This search finds the pressure that gives SrSnO3 (Imma) a band gap of 2.630 eV, within 0.030 eV. Each run is an MS2 calculation in VASP 6.6.1. All calculations use structures previously relaxed with HSE06. Calculations are available only at 0, 2.5, 5, 7.5 and 10 GPa.

A first calculation at 0 GPa returns 2.304 eV.

Starting from an end of the range gave a value that was too low. All remaining settings lie on one side, and 5 GPa is next. The result is 2.624 eV. With 2.624 eV at 5 GPa, the target is met after two runs.